My aim in this section is to find the biaxial strain in the (0001) plane at which TaWMo2Se8 (P3m1) attains an in-plane stress of -2.34 GPa, to within 0.40 GPa. The calculations were done with PBE+D3(BJ), using VASP. Calculations are available only at the following settings: -2, -1, +1 and +2 %.

At +1 %, the starting point, the result is 2.13 GPa.

It is known that more stretching needs more tensile stress. With the current value too high, this points me towards -1 %, where the result is -2.28 GPa. This lies within the tolerance of the target, so I end the search here, after two runs.